The task: among 14 crystals with the zinc-blende structure, find one with a bulk modulus of 35.73 GPa, within 8.00 GPa. Each candidate takes a PBE calculation in VASP, run one after another.

Here is the mean nearest-neighbour distance of each candidate, as found in earlier calculations.

```
candidate  mean nearest-neighbour distance (Å)
TaC                                      2.093
NbN                                      2.062
TlSe                                     2.921
BeS                                      2.111
MgS                                      2.465
HfC                                      2.183
BP                                       1.969
LuS                                      2.583
SiPb                                     2.722
MgO                                      1.995
SnPb                                     2.972
HgO                                      2.299
YN                                       2.285
NaI                                      3.099
```

We can use a trend from earlier results: in crystals with the zinc-blende structure, a larger mean nearest-neighbour distance usually comes with a lower bulk modulus. The calculation for YN, the first candidate, gives 112.08 GPa. That is too high, so the next crystal should have a larger mean nearest-neighbour distance: SiPb, with 2.722 Å. It gives 40.63 GPa. This crystal meets the target within the tolerance, and the search ends after two runs.